Selection of a crystal by band gap from crystals of three elements

Which of 14 crystals of three elements had a band gap of 2.379 eV, to within 0.200 eV, was determined by calculating one candidate at a time with r2SCAN in GPAW. Before these calculations, all structures had been relaxed using PBEsol.

For all candidates, the mean atomic mass had been known in advance:

\begin{tabular}{lr}
\hline
candidate & mean atomic mass (u) \\
\hline
KMgF3 (cubic perovskite) & 24.1 \\
TlCu2Se2 (I4/mmm) & 97.9 \\
FeIr2Sn (Heusler) & 139.7 \\
BaMg2Tl (Heusler) & 97.6 \\
GaIn2N3 (P-3m1) & 56.9 \\
SiGe5Sn2 (Aem2) & 78.6 \\
Cs2HfCl6 (Fm-3m) & 73.0 \\
GaAlN2 (R-3m) & 31.2 \\
GePb2Se3 (P-3m1) & 120.7 \\
CuSbSe2 (P3m1) & 85.8 \\
AlInO3 (R32) & 38.0 \\
ScGaN2 (R3m) & 35.7 \\
Sc2ZnPb (P4/mmm) & 90.6 \\
MgSnN2 (R-3m) & 42.8 \\
\hline
\end{tabular}

Since earlier results for crystals of three elements had mostly paired a higher mean atomic mass with a smaller band gap, this relation was used to pick the next candidate.

1. The first candidate was FeIr2Sn, with a band gap of 0.000 eV.
2. This was too low, so a crystal with a lower mean atomic mass came next: TlCu2Se2, with 97.9 u. It gave 0.000 eV.
3. The value lay below the target. GaIn2N3, with a lower mean atomic mass of 56.9 u, was calculated next and gave 0.912 eV.
4. The result fell short of the target, and ScGaN2, whose mean atomic mass was 35.7 u, was chosen for its lower mean atomic mass. It gave 2.675 eV.
5. A straight line through the last two results put the target at a mean atomic mass of about 39.3 u. Of the remaining candidates, AlInO3 (38.0 u) came nearest and gave 3.212 eV.
6. The result for AlInO3 moved away from the target, against the rule of thumb, so the mean atomic mass was not all that counted. The search went on. Since the value was above the target, the search moved to a higher mean atomic mass with MgSnN2, at 42.8 u, which gave 2.487 eV.

This crystal was the one sought, and no further candidates were examined.